**Hf2SiSnO8 (I-4m2): volume per atom as a function of strain along [110] under uniaxial stress**

A search was made for the strain along [110] under uniaxial stress that brought the volume per atom of Hf2SiSnO8 (I-4m2) to 11.87 Å³, within 0.01 Å³, using calculations with PET-OMAD-S in UPET. No settings other than -2.4, -1.2, 0, +1.2 and +2.4 % could be used for the runs.

A first calculation was carried out at 0 % and gave 11.84 Å³. The current value was too low, and because stretching a crystal usually gives it more volume, the search turned to the side this implied. At +2.4 % the result was 11.91 Å³.

A straight line through the last two results reached the target at about +1.0 %. The nearest available setting was +1.2 %, which gave 11.88 Å³. The target was reached at +1.2 %, with a value of 11.88 Å³. The search had taken three runs.